### Finding the pressure that gives AlGaSbAs (P3m1) the wanted mean nearest-neighbour distance

We looked for the pressure at which the mean nearest-neighbour distance of AlGaSbAs (P3m1) comes to 2.532 Å, give or take 0.002 Å. All runs were done with MACE-MPA-0 in MACE 0.3.16. Keep in mind that results exist only at 0, 1, 2 and 4 GPa.

Starting at 0 GPa, we get 2.546 Å. The value so far is too high. Since pressure usually brings the atoms closer together, the next setting to try is 1 GPa, which gives 2.533 Å. That counts as a match for the target, and the search ends here after two runs.